Picking one of the crystals of space group Cm to match an effective electron mass

The aim is to find, among 11 crystals of space group Cm, one with an effective electron mass of 0.43 mₑ (tolerance 0.09 mₑ). Each candidate is calculated in turn with LDA in VASP. For reference, here is the band gap of every candidate, taken from earlier calculations:

\begin{tabular}{lr}
\hline
candidate & band gap (eV) \\
\hline
Ge3C5 & 0.95 \\
ZrSiC2 & 0.32 \\
Ga2Cd3SnO8 & 0.55 \\
Sc2GaPO7 & 4.54 \\
La3ScO6 & 3.49 \\
YSc2AlGaIn3N8 & 1.24 \\
Zn6Te3SeS2 & 0.95 \\
Sc2AlGaO6 & 4.03 \\
Cd6Te3SeS2 & 0.39 \\
GaAl3As4 & 1.02 \\
Cs2Cd2Sb2SeS5 & 1.08 \\
\hline
\end{tabular}

For crystals of space group Cm, previous results show a trend: larger band gap, mostly larger effective electron mass. The choice of candidates follows it. Sc2GaPO7 first: 2.46 mₑ. Since the value is too high, a smaller band gap is needed. Cs2Cd2Sb2SeS5, with 1.08 eV, gives 0.29 mₑ. Fitting a line through the last two results gives a band gap of roughly 1.30 eV. Of the remaining crystals, YSc2AlGaIn3N8 comes closest with 1.24 eV, and gives 0.40 mₑ. That is close enough to 0.43 mₑ to be within the tolerance, so this crystal is the one sought.